Among 11 crystals of two elements, we seek one whose minimum direct gap is 1.49 eV within 0.09 eV, calculating candidates one by one with HSEsol in VASP. All structures were first relaxed with PBE+D3(BJ) and then used for these calculations.

The table gives the known mean atomic mass of every candidate.

\begin{tabular}{lrr}
\hline
candidate & structure & mean atomic mass (u) \\
\hline
InTe & P6\_3/mmc & 121 \\
SnO2 & P6\_3mc & 50 \\
GeF4 & I4/mmm & 30 \\
InSe & P-6m2 & 97 \\
SnS2 & I-42d & 61 \\
Bi2Te3 & R-3m & 160 \\
InS & P-6m2 & 73 \\
Sb2Te3 & Pnma & 125 \\
GaTe & P-6m2 & 99 \\
TiS3 & P2\_1/m & 36 \\
HfSe2 & CdI2 type & 112 \\
\hline
\end{tabular}

Earlier results for crystals of two elements show that those with a higher mean atomic mass mostly have a smaller minimum direct gap, and this guides the choice of candidates.

First, InTe is calculated, giving a minimum direct gap of 0.81 eV.

The value is too low, which points to a lower mean atomic mass. The next candidate, GaTe at 99 u, gives 1.02 eV.

Following a straight line through the two latest results, the target lies at a mean atomic mass near 50 u, so SnO2 (50 u), the nearest remaining candidate, is tried and gives 3.08 eV.

The last two results, taken along a straight line, suggest a mean atomic mass of roughly 88 u. Among the candidates left, InSe with 97 u is the closest match and gives 0.96 eV.

Joining the last two points by a straight line gives about 85 u as the mean atomic mass for the target. Among those left, InS at 73 u is nearest, with a result of 1.51 eV.

The search therefore ends here, with this crystal as the one sought.